### Finding the pressure that gives CaCuSO (Pmmm) a set lattice parameter a

We sought the pressure at which the lattice parameter a of CaCuSO (Pmmm) reached 3.5633 Å to within 0.0070 Å, using PBE calculations in VASP. The search was limited to the settings for which runs were possible, namely 0, 1.5, 3 and 4.5 GPa.

A first run at 0 GPa gave 3.6948 Å. Because pressure usually shortens the lattice parameters, and the value so far was too high, we moved to 3 GPa. It gave 3.6015 Å.

From a straight line through the last two points, the target lay at about 4.2 GPa. The run at 4.5 GPa, the nearest setting, gave 3.5588 Å. This met the target of 3.5633 Å within the tolerance after three runs in total.